# Adjusting pressure to reach a chosen lattice parameter b in AlWMo (Imm2)

The task was to determine at which pressure AlWMo (Imm2) has a lattice parameter b of 4.253 Å to within 0.005 Å. I answered it with PBE runs in CP2K. I can only run calculations at the following settings: 0, 4, 8 and 16 GPa.

I started at 16 GPa and obtained 4.182 Å. The value so far is too low. Since pressure usually shortens the lattice parameters, I moved to 8 GPa, which gave 4.227 Å. A straight line through the last two runs reaches the target at about 3.4 GPa. The nearest available setting is 4 GPa, which gave 4.252 Å. The result lies within the tolerance of the target, so no further runs are needed.

The following table gives each run I performed, in the order in which it was done.

| pressure (GPa) | b (Å) |
|---|---|
| 16 | 4.182 |
| 8 | 4.227 |
| 4 | 4.252 |